Target: a strain normal to the plane of 2.8 % (within 0.3 %) for CoNi2IrSi4 (Pm). The biaxial strain in the (001) plane is varied and each setting is calculated with PBE in CP2K. The answer is limited to the computed settings, which are -3, -1.5, +1.5 and +3 %.

The search begins at +3 % with a result of -2.6 %. The value so far is too low. Since a crystal that is stretched in a plane usually gets thinner across it, the next run uses +1.5 %, which gives -1.3 %. By linear estimate from the last two runs, the target lies near -3.2 %. The run at -3 %, the closest setting available, gives 2.9 %. This value is close enough to 2.8 %, so no further runs are needed. Total: three runs.

Below is a list of all runs, in the order in which they were made.

| strain (%) | normal strain (%) |
|---|---|
| 3 | -2.6 |
| 1.5 | -1.3 |
| -3 | 2.9 |